**Which of the crystals that contain aluminium has the wanted band gap?**

This search goes through 10 crystals that contain aluminium, calculating one band gap at a time with mBJ in VASP 6.6.1, until one comes within 0.200 eV of 3.496 eV. The structures used here come from an earlier relaxation with PBEsol, not with the method of the present calculations. Before the search begins, the mean atomic mass is known for every candidate. The table lists these values.

\begin{tabular}{lr}
\hline
candidate & mean atomic mass (u) \\
\hline
ScAlN2 (P3m1) & 25 \\
AlGa2BAs4 (Pm) & 60 \\
AlBN2 (Cm) & 16 \\
Al2AsP (P-4m2) & 40 \\
ZnAlGaO4 (R3m) & 32 \\
ScAl2GaO6 (R3) & 26 \\
LuScAl2O6 (I-42m) & 37 \\
InAlN2 (P3m1) & 42 \\
AlPO4 (P-42\_1m) & 20 \\
Cr4AlCuSe8 (F-43m) & 66 \\
\hline
\end{tabular}

Among crystals that contain aluminium, earlier results suggest that the band gap is mostly smaller when the mean atomic mass is higher. The search makes use of this trend. For AlBN2, the first candidate, the calculated band gap is 3.858 eV. The value lies above the target. We therefore choose a crystal with a higher mean atomic mass, namely AlPO4 (20 u), which gives 5.043 eV. Here the rule of thumb fails: the result for AlPO4 lies further from the target. Other things besides the mean atomic mass matter, and we go on. Since the result is above the target, we look for a higher mean atomic mass. ZnAlGaO4, at 32 u, gives 3.562 eV. That is close enough to 3.496 eV, and the search among the crystals is complete.